The strain along [010] under uniaxial stress is sought at which AlGa3O6 (Cm) has a volume per atom of 10.16 Å³, to within 0.01 Å³. The volume per atom is calculated with PET-MAD-S 1.6 using UPET 0.3.1. Calculations are available only at the following settings: -2, -1, 0, +1 and +2 %.

Run 1 is made at 0 % and gives 10.26 Å³. It is known that stretching a crystal usually gives it more volume. As the value was too high, the search moved to −2 %, and the result was 10.16 Å³. This lies within the tolerance of the target value, and the search ends here.